Exercise: search 14 films with (100) faces that contain antimony for a work function of 2.59 eV. The tolerance is 0.07 eV. We calculate one candidate at a time with PBEsol in the unnamed plane-wave code.

Before starting, we collect the mean nearest-neighbour distance of each candidate. These results come from earlier calculations and appear in the table below.

| candidate | crystal structure | film | mean nearest-neighbour distance (Å) |
|---|---|---|---|
| Cu3SbSe4(100) | I-42m | 5.6 Å | 2.390 |
| PaPbSb(100) | – | 9 Å, Pb at the surface | 3.067 |
| GaInNi2Pd2Sb2(100) | – | 7 Å, Ga at the surface | 2.484 |
| PaSb2(100) | P4/nmm | 10.7 Å | 3.042 |
| YScSb(100) | P4/nmm | 8.6 Å | 3.010 |
| InNiPdSb(100) | Pmn2_1 | 7.3 Å | 2.542 |
| SrCaSb(100) | I4/mmm | 7.2 Å | 3.244 |
| SnSb(100) | I-4m2 | 11.9 Å | 2.931 |
| Hf2Ge2SbP(100) | – | 8 Å, P at the surface | 2.677 |
| Ga2Pd4PbSb(100) | – | 7 Å, Pb at the surface | 2.533 |
| Ga3Sb2N(100) | I-4m2 | 7.8 Å | 2.282 |
| InAu3Sb2(100) | I4/mmm | 7.9 Å | 2.764 |
| K5Ba2Sb3(100) | I4/mmm | 8.7 Å | 3.493 |
| LaAgSb2(100) | P4/nmm | 6.6 Å | 2.941 |

Among films with (100) faces that contain antimony, a larger mean nearest-neighbour distance mostly goes with a smaller work function. This is known from earlier results. It helps us choose the next candidate.

The first candidate is YScSb(100). Its work function comes out as 3.51 eV.

We are above the target. We therefore move to a larger mean nearest-neighbour distance. The candidate K5Ba2Sb3(100) has 3.493 Å and gives 2.54 eV.

The result agrees with the target 2.59 eV within the tolerance. The search ends with this crystal after two runs.